The target is a density of 2.958 g/cm³, with a tolerance of 0.100 g/cm³, among 16 crystals that contain chlorine. Each candidate is calculated in turn with MACE-MPA-0 in MACE 0.3.16.

Already available for all candidates is the mean atomic mass, given in this table.

```
candidate,structure,mean atomic mass (u)
CsSrI2Cl,P4/mmm,101.96
AlCdS2Cl,P2/m,47.79
LiYNCl,R3m,36.33
RbCdCl3,cubic perovskite,60.85
Sr2Hf2SiCl5,Immm,73.76
CaCl2,fluorite,36.99
Cs2TiCl6,Fm-3m,58.49
GaHgS2Cl,P2/m,73.98
K4NaCl5,I4/m,35.66
Li2CoCl4,Cmmm,30.66
Li4ICl3,R-3m,32.63
Rb2PtCl6,Fm-3m,64.30
K2BrCl,R-3m,48.39
Ag2SnCl6,P4/mnc,60.79
SrHgPCl,Pmm2,88.66
Cs2Sn2Br3Cl3,P-4m2,84.93
```

Earlier results for crystals that contain chlorine show that those with a higher mean atomic mass mostly have a higher density. This guides the choice of candidates.

A first calculation for GaHgS2Cl yields a density of 4.925 g/cm³.

Too high. The search turns to Li4ICl3, whose mean atomic mass of 32.63 u is lower, and finds 2.744 g/cm³.

By a linear estimate from the last two results, the target corresponds to a mean atomic mass of about 36.69 u. Among those left, CaCl2 is nearest with 36.99 u. It gives 2.397 g/cm³.

This does not fit the rule of thumb: the result for CaCl2 is further from the target, showing that mean atomic mass alone does not settle it. The search continues. With the result too low, K2BrCl follows, having a higher mean atomic mass of 48.39 u. It gives 2.291 g/cm³.

Contrary to the rule of thumb, K2BrCl took the value further from the target. Clearly mean atomic mass does not decide everything, and the search continues. Since the value is below the target, a candidate with a higher mean atomic mass is chosen: Rb2PtCl6, at 64.30 u. Its result is 3.454 g/cm³.

Following a straight line through the previous two results, a mean atomic mass of about 57.51 u should hit the target. The candidate nearest to that is Cs2TiCl6 (58.49 u), giving 2.938 g/cm³.

With this result, the search has found its crystal.